Search over biaxial strain in the (11-20) plane for a set density in HfTaNi6 (P-6m2)

For HfTaNi6 (P-6m2), the biaxial strain in the (11-20) plane is varied until the density comes within 0.02 g/cm³ of 12.05 g/cm³. All runs use PBEsol in VASP 6.6.1. Calculations can be run at -1, 0, +1 and +2 % and at no other settings.

The first calculation is done at 0 %. It gives 12.20 g/cm³.

So far the result is too high. Since stretching a crystal usually lowers its density, the search moves to +2 %. The value there is 11.89 g/cm³.

A straight line through the last two runs reaches the target at about +1.0 %. The nearest available setting is +1 %. It gives 12.05 g/cm³.

This is within the tolerance of the target. The search ends.

The complete set of runs is tabulated here in sequence.

```json
[
  {"strain (%)": 0, "density (g/cm³)": 12.20},
  {"strain (%)": 2, "density (g/cm³)": 11.89},
  {"strain (%)": 1, "density (g/cm³)": 12.05}
]
```